**Identification among point defects in crystals that contain sulfur of a crystal with a given change in volume per atom**

This entry records the search for a crystal, among 9 point defects in crystals that contain sulfur, with a change in volume per atom of 3.378 %, within 0.200 %. The change in volume per atom is calculated with rSCAN in VASP 6.6.1, one candidate at a time.

The following table lists the distance to the site's neighbours of the candidates, taken from previous calculations.

```
candidate  crystal structure                                                                defect  mean distance to neighbours (Å)
Cd3HgTe3S               P3m1                                                               16.7% P                            2.583
TaInS2                 P-6m2                                            Br-doped, cell of 36 atoms                            2.635
CdS                rock salt                                                                25% Sb                            2.764
Ni3Pb2S2                R-3m  Sb-doped, −1.5% biaxial strain in the (0001) plane, cell of 28 atoms                            2.621
Li4SeS                  R-3m                                                                25% As                            2.595
K2SnAs2S6                P-3                                                              16.7% Cl                            2.892
Li2S            antifluorite                                            Cd-doped, cell of 48 atoms                            2.716
ZnS              zinc blende                                                              12.5% Br                            2.797
Mg2ZnCdS4              I-42m   Sb-doped, +1.2% biaxial strain in the (001) plane, cell of 32 atoms                            2.748
```

Previous results for point defects in crystals that contain sulfur suggest that the change in volume per atom is mostly larger when the distance to the site's neighbours is larger, and the candidates are chosen accordingly.

For the first candidate, CdS with 25% Sb, the calculation yields 4.082 %. With the value too high, Sb-doped Mg2ZnCdS4 is chosen next for its smaller distance to the site's neighbours of 2.748 Å. The calculation returns 3.324 %. This lies within the tolerance around the target of 3.378 %, so this crystal is the one sought. The search required two runs.